This report covers a search for the strain along [001] under uniaxial stress that gives Ba3Ti2SnO9 (Amm2) a mean nearest-neighbour distance of 2.1438 Å within 0.0005 Å, based on PBE calculations in VASP. Calculations are restricted to the settings 0, +0.8, +1.6 and +2.4 %.

Run 1 at 0 %: 2.1507 Å.

With +1.6 %, the next run gives 2.1441 Å. This follows from the first run, which used the outermost setting and returned a value that was too high, so only one side of the range was left to search. +1.6 % gives 2.1441 Å, which is within tolerance. The search is complete after two runs.